The share of Zr replaced by Hf is sought at which ZrPtGe (half-Heusler) has a volume per atom of 19.24 Å³, within 0.02 Å³, using calculations with PBEsol in VASP. Runs could be performed at 0, 25, 50, 75 and 100 % and at no other settings.

A first calculation at 50 % gives 19.07 Å³. The value falls short of the target, and the way to go is not yet known. A run at 25 % gives 19.15 Å³. The target lies further on, and the run at 0 % yields 19.23 Å³. The result meets the target of 19.24 Å³ within the tolerance, so the search stops here.